For Sn (I4_1/amd), find the pressure at which the mean nearest-neighbour distance comes to 2.99 Å within 0.01 Å. Each run is a calculation with PBEsol in VASP. At settings other than 0, 1.5, 3 and 4.5 GPa, no runs are possible.

The first run, at 0 GPa, gives 3.02 Å.

Here the value is too high. It is known that pressure usually brings the atoms closer together, so 3 GPa is chosen next. The run gives 2.97 Å.

Next comes 1.5 GPa, the available setting nearest to 1.8 GPa, where a straight line through the last two runs reaches the target. It gives 2.99 Å.

That result is close enough to the target of 2.99 Å, and the search stops after three runs.